Which of 8 crystals of space group P4/mmm that contain molybdenum has a Debye temperature of 314 K within 5 K? Debye temperature is calculated one candidate at a time with EAM in LAMMPS. Known volumes per atom of the candidates, taken from earlier calculations, are listed below.

| candidate | volume per atom (Å³) |
|---|---|
| W3Mo | 15.89 |
| TiMo3 | 15.95 |
| TiTa4Mo5 | 16.64 |
| TaCo6Mo | 12.29 |
| Ta3WMo2 | 16.74 |
| Ta3Mo | 17.30 |
| CoMo3 | 14.88 |
| TaMo2 | 16.31 |

For crystals of space group P4/mmm that contain molybdenum, earlier results link a larger volume per atom mostly to a lower Debye temperature. The choice of candidates follows this. For TiTa4Mo5, the first candidate, Debye temperature is 343 K. The result is too high, which points to a larger volume per atom. The next candidate is therefore Ta3Mo, with a volume per atom of 17.30 Å³, and it gives 287 K. A straight line through the last two results gives a volume per atom of about 16.98 Å³. The nearest candidate left, Ta3WMo2 with 16.74 Å³, gives 321 K. Search ended without a match after three runs. The results so far and the search rule place the wanted volume per atom between 16.74 Å³ and 17.30 Å³, but no untried candidate falls in that range. Closest result: Ta3WMo2, with 321 K.